Searching films with (100) faces for a crystal of given ionisation energy

Among 12 films with (100) faces, find one with an ionisation energy of 6.866 eV (tolerance 0.100 eV). Calculations: PBEsol in Quantum ESPRESSO, one candidate per run. Here are the candidates with their band gap, taken from earlier calculations:

```
candidate       crystal structure    film  band gap (eV)
ZnCd2SeS2(100)               Imm2   8.1 Å           1.72
Zn3SeS2(100)                 Imm2   9.6 Å           2.17
Ga3As2P(100)                 Imm2   7.9 Å           0.97
Rb2CdCl4(100)              I4/mmm   5.2 Å           3.55
In5As2P3(100)               I-4m2   8.4 Å           1.03
KHF2(100)                  I4/mcm   8.4 Å           6.84
Al2O3(100)                   C2/m  17.2 Å           4.34
CsHF2(100)                 I4/mcm   9.2 Å           6.35
Cd3Hg2Te5(100)              I-4m2   9.2 Å           0.93
Al2GaP3(100)                I-4m2   3.9 Å           2.10
ScInO3(100)                  C2/m  11.5 Å           2.06
CaSO4(100)                   Cmcm  10.5 Å           5.69
```

The choice uses a trend from earlier results for films with (100) faces: where the band gap is larger, the ionisation energy is mostly higher too.

First candidate Rb2CdCl4(100), result 6.379 eV.

As the value fell short of the target, Al2O3(100), whose band gap is larger at 4.34 eV, was calculated next and gave 6.864 eV.

That is the one, so no further candidates need to be checked.